For In2Ge2O7 (Fd-3m), the pressure giving a lattice parameter a of 9.815 Å within 0.004 Å is located with revPBE+D3(BJ) calculations in CP2K. Results can be obtained at 0, 1.5, 3 and 4.5 GPa and at no intermediate or additional settings.

A first run is made at 0 GPa, giving 9.842 Å. It is known that pressure usually shortens the lattice parameters. With the current value too high, 1.5 GPa was therefore chosen next, and 9.817 Å was obtained. The target of 9.815 Å is thus met within the tolerance, and the search is concluded after two runs.